The task in this exercise is to find the thickness of a film with (001) faces that brings the density of states near the Fermi level of TiSe (Pnma) to 0.79 states/eV per atom, to within 0.01 states/eV per atom, using r2SCAN as implemented in the unnamed code. Calculations are available only at the following settings: 6.3, 9.4, 12.5 and 15.7 Å.

At 15.7 Å, the first result is 0.65 states/eV per atom. Here the first result is too low, and it came from an extreme setting. That leaves settings on one side only. Taking 9.4 Å next, we obtain 0.76 states/eV per atom.

Moving further in the same direction, to 6.3 Å, we obtain 0.79 states/eV per atom. Here the result meets the target within the tolerance, and the search is complete after three runs.